I had 11 sheets that contain hafnium and wanted one with an in-plane Young's modulus of 69.93 N/m, give or take 1.00 N/m. Using PET-OMat-S in UPET, I calculated the in-plane Young's modulus for one candidate after another.

The table below lists the mean nearest-neighbour distance for every candidate, taken from earlier calculations.

| candidate | mean nearest-neighbour distance (Å) |
|---|---|
| HfSn3Se2S6 | 2.6099 |
| HfTiS4 | 2.4674 |
| HfO2 | 2.1050 |
| HfTe2 | 2.8984 |
| HfTiTe4 | 2.8189 |
| Hf2SeS3 | 2.5711 |
| HfSeS | 2.5966 |
| Hf3SnSe2S6 | 2.5823 |
| HfTeSe | 2.7521 |
| HfSn3SeS7 | 2.5791 |
| HfSe2 | 2.6856 |

In earlier results for sheets that contain hafnium, a larger mean nearest-neighbour distance is mostly paired with a lower in-plane Young's modulus. I used that pattern to decide which candidate to try.

I started with HfTiTe4, which gives 40.45 N/m. Since the value is too low, I chose HfSn3Se2S6, with a mean nearest-neighbour distance of 2.6099 Å, which is smaller. The result is 57.75 N/m. A straight line through the last two results puts the target at a mean nearest-neighbour distance of about 2.4628 Å. Of the remaining candidates, HfTiS4 comes nearest (2.4674 Å), and it gives 75.27 N/m. A linear estimate points to a mean nearest-neighbour distance of roughly 2.5108 Å. Among the remaining crystals, Hf2SeS3 is closest at 2.5711 Å, and its result is 70.55 N/m. That value is what I was looking for, so the search ends with this crystal.